**Hunting for a particular electron affinity among films that contain oxygen**

Which of 13 films that contain oxygen has an electron affinity of 1.68 eV, to within 0.10 eV? To find out, the electron affinity is calculated for one candidate at a time with rSCAN in VASP. The structures used here come from an earlier relaxation with PBEsol, a different method from the one used for the values. The table that follows sets out the band gap for each candidate, taken from earlier calculations.

| candidate | crystal structure | film | band gap (eV) |
|---|---|---|---|
| Sc2SnSe2O3(001) | – | 10 Å, Se at the surface | 0.21 |
| TaNO(100) | C2/m | 12.4 Å | 2.61 |
| Na2SO4(010) | Fddd | 12.2 Å | 5.12 |
| Ga3InO6(100) | – | 12 Å, In at the surface | 2.70 |
| Ca2MgO3(001) | – | 14 Å, Mg at the surface | 3.48 |
| HfO2(101) | P4_2/nmc | 11.7 Å | 4.73 |
| Ga2O3(0001) | R-3c | 13.5 Å | 3.46 |
| ZrSi3O8(100) | Cmmm | 9.1 Å | 2.50 |
| TaVO5(010) | P2_1/m | 9.3 Å | 1.39 |
| MgZnO2(11-20) | P3m1 | 9.8 Å | 2.59 |
| TiSiN2O(010) | Cc | 11.6 Å | 2.14 |
| Si2SeO3(0001) | – | 7 Å, Se at the surface | 2.80 |
| ZrO2(110) | I4_1/amd | 7.1 Å | 3.79 |

For films that contain oxygen, past results indicate that the band gap and the electron affinity tend to move in opposite directions. A larger band gap therefore points to a smaller electron affinity, which informs the next choice.

The search opens with TiSiN2O(010), and the result is 3.33 eV. Since the value is above the target, a crystal with a larger band gap comes next. ZrO2(110), whose band gap is 3.79 eV, yields 2.41 eV. A straight line through the last two results puts the target at a band gap of about 5.10 eV. The nearest of the remaining candidates is Na2SO4(010), at 5.12 eV, and it gives 1.71 eV. With that result, the search has found its crystal, after three runs.